Among 12 crystals of space group Pc, the search is for one with a minimum direct gap of 3.614 eV within 0.100 eV, using PBEsol calculations in VASP 6.6.1, one candidate at a time. Listed below is the volume per atom of every candidate, as obtained in earlier calculations.

| candidate | volume per atom (Å³) |
|---|---|
| AlGaCu2O4 | 11.3 |
| HgPdP4 | 18.0 |
| HfGeO4 | 10.3 |
| ZnCd2WN4 | 14.1 |
| ZrGeO4 | 10.5 |
| Ga4As3P | 22.0 |
| Li2AlGaO4 | 10.5 |
| Mg2GeSnN4 | 12.8 |
| ScTaO4 | 10.8 |
| Ga4SnSe7 | 26.2 |
| CaZrAu2S4 | 22.1 |
| BaHg2Si2Se7 | 29.0 |

Among crystals of space group Pc, a larger volume per atom has mostly gone with a smaller minimum direct gap in earlier results. The choice of candidates follows this trend. The search opens with ScTaO4, which gives 3.040 eV. The value lies below the target, so the search turns to a smaller volume per atom and takes HfGeO4, at 10.3 Å³. This gives 3.663 eV. With this result, the crystal sought has been found.